For Ti2NbMoN4 (P4/mmm), the volume per atom depends on the pressure. The search seeks a volume per atom of 9.55 Å³, within 0.01 Å³. The calculations use VASP with PBEsol. Runs can be made at 0, 2, 4, 6 and 8 GPa only.

The first run, at 0 GPa, gives 9.78 Å³. The last result was too high. In general, pressure lowers the volume per atom. This led to 4 GPa as the next setting, with a result of 9.66 Å³. A linear estimate from the last two runs puts the target near 7.7 GPa. The closest setting is 8 GPa, which gives 9.55 Å³. The value is within the tolerance of the target, so the search stopped.